In this part I wanted to find out which of 14 crystals that contain selenium has a longitudinal speed of sound of 3.493 km/s, within 0.040 km/s. I calculated the longitudinal speed of sound for one candidate at a time with LDA in CP2K. Earlier calculations give the volume per atom for every candidate. I list them below.

\begin{tabular}{lrr}
\hline
candidate & structure & volume per atom (Å³) \\
\hline
InCuSeS & Cc & 21.89 \\
Ge2Sn2TeSe3 & P4/mmm & 24.60 \\
YInAg2Se4 & I-4 & 27.50 \\
Cd2TeSe & Pmn2\_1 & 30.40 \\
GeSe & R3m & 21.33 \\
Mg3SeS2 & I-4m2 & 23.54 \\
Cs2CdSeSO6 & R3m & 17.26 \\
Pb2SeS & R-3m & 25.76 \\
Cd2Hg2SeS3 & P3m1 & 25.40 \\
ZnAlGaSe4 & I-4 & 22.92 \\
Cd2SeS & R-3m & 20.69 \\
PbSe & rock salt & 27.05 \\
Ge4Te3Se & R3m & 25.08 \\
Hg2TeSe & R3m & 31.00 \\
\hline
\end{tabular}

Since earlier results for crystals that contain selenium show that a larger volume per atom mostly means a lower longitudinal speed of sound, I used the volume per atom to decide where to look next. I started with InCuSeS, which gave 4.480 km/s. Because the result was too high, I looked for a larger volume per atom and chose YInAg2Se4 at 27.50 Å³. I got 3.498 km/s. I took this crystal as the answer, having made two runs.